We want the biaxial strain in the (001) plane that brings the mean nearest-neighbour distance of MnPTe3 (C2/m) to 2.480 Å, to within 0.001 Å. Calculations with rev-vdW-DF2 in VASP 6.6.1 are used to find it. In this workflow the setting can take the values -3, -2, -1 and 0 % and nothing in between.

We start at 0 % and obtain 2.493 Å.

The current value is too high. Since stretching a crystal usually moves its atoms apart, the next setting has to lie on the side that corrects this, which is -2 %. It gives 2.481 Å.

This meets the target within the tolerance, and the search is complete after two runs.